Task: find the strain along [0001] under uniaxial stress at which Se (P3_121) has a band gap of 0.327 eV (tolerance 0.008 eV). Method: PBE+D3(BJ), in ABINIT 10.8.3. Only the settings 0, +0.5, +1 and +1.5 % are available for calculation.

First run, at +1.5 %: 0.251 eV. The starting setting was at one end of the range, and it fell short. Hence only settings on the opposite side are left, and +1 % is tried next, giving 0.322 eV. That meets the target of 0.327 eV within the tolerance, so no further run is needed.